At which biaxial strain in the (0001) plane does the volume per atom of Cd2TeSe (P3m1) reach 34.254 Å³, within 0.090 Å³? Calculations with PBE in VASP answer this. No settings other than -1.5, 0, +1.5 and +3 % are available for runs.

Starting at 0 % gives 32.990 Å³. The value so far is too low. Since stretching a crystal usually gives it more volume, the next run uses +1.5 %, which gives 33.592 Å³.

The last two runs, joined by a straight line, put the target at about +3.1 %. The run at +3 %, nearest available, gives 34.195 Å³. This meets the target within the tolerance. The search ends after three runs.